The density of 16 crystals that contain aluminium is calculated one candidate at a time, with rVV10 in the unnamed code, until one reaches 3.15 g/cm³ within 0.10 g/cm³. Known mean atomic mass of the candidates:

| candidate | structure | mean atomic mass (u) |
|---|---|---|
| Al3GaSbN3 | P3m1 | 39.3 |
| Al2B4PN5 | Cm | 16.5 |
| AlGaSbAs | R3m | 73.3 |
| AlInSe2 | Cm | 74.9 |
| AlBPN | P-6m2 | 20.7 |
| AlGaSbAs | P3m1 | 73.3 |
| RbKAl2Br8 | Cmmm | 68.1 |
| RbKAl2F8 | Cmmm | 27.5 |
| AlGa2BAs4 | Pmm2 | 59.6 |
| Al4BiSb3 | I4mm | 85.3 |
| Al2Ge2Te5 | P-3m1 | 93.0 |
| AlB5N6 | P-6m2 | 13.8 |
| AlB3P4 | C2/m | 22.9 |
| Al2In2P3N | Pmm2 | 48.8 |
| AlB3N4 | Imm2 | 14.4 |
| Al3BN4 | P-6m2 | 18.5 |

Among crystals that contain aluminium, those with a higher mean atomic mass have mostly had a higher density in earlier results, and the search uses this.

For Al2B4PN5, the first candidate, the density is 2.22 g/cm³. The result lies below the target, so Al3GaSbN3 is tried next, as its mean atomic mass is higher (39.3 u). It gives 4.35 g/cm³. Drawing a straight line through the two most recent results points to a mean atomic mass of roughly 26.5 u. Among the candidates left, RbKAl2F8 lies closest, at 27.5 u, and its calculation returned 3.37 g/cm³. Following a linear estimate, the target should lie at a mean atomic mass of about 24.9 u. No remaining crystal is closer to this than AlB3P4, at 22.9 u. Its result is 2.24 g/cm³. The search found no match. By the results and the search rule, the wanted crystal should have a mean atomic mass from 22.9 u to 27.5 u, and no untried candidate lies in that range. The closest result was 3.37 g/cm³, for RbKAl2F8.